## Search for the pressure that gives SnTe (CsCl type) the wanted density

Calculations with PBEsol (VASP) were used to establish which pressure brings the density of SnTe (CsCl type) to 7.7 g/cm³, with a tolerance of 0.1 g/cm³. Only the settings 0, 2, 4 and 8 GPa were accessible in the calculations.

Starting at 0 GPa, the calculation yields 7.4 g/cm³. So far the result is too low, and pressure raises the density. The search therefore moves to 2 GPa, where the value is 7.7 g/cm³. With this value inside the tolerance, the search is complete.